To find the pressure at which the mean nearest-neighbour distance of Sc2AlGaO6 (P-6m2) comes to 1.8889 Å within 0.0020 Å, we ran LDA calculations in Quantum ESPRESSO 7.5. Only the settings 0, 4, 8, 12 and 16 GPa were available for the runs.

At 0 GPa, the first calculation gave 1.9208 Å. Because pressure usually brings the atoms closer together and the last result was too high, the next setting followed directly: 8 GPa. Its run gave 1.8978 Å. A straight line through the last two runs reached the target at about 11.1 GPa. The nearest available setting was 12 GPa, which gave 1.8878 Å. That result met the target of 1.8889 Å, and no further runs were made.

The runs described above are collected in the following table, in the order they were made.

```
pressure (GPa),mean nearest-neighbour distance (Å)
0,1.9208
8,1.8978
12,1.8878
```